Using PBEsol in VASP, I searched for the biaxial strain in the (10-10) plane that gives SiC (P6_3mc) a volume per atom of 10.097 Å³, within 0.040 Å³. The available settings are -1.5, 0, +1.5 and +3 %, and I have no runs between them.

The first run, at 0 %, gives 10.352 Å³. Because stretching a crystal usually gives it more volume and the current value is too high, the next setting to try is −1.5 %. It gives 10.099 Å³. That is close enough to the target of 10.097 Å³, and the search ends here.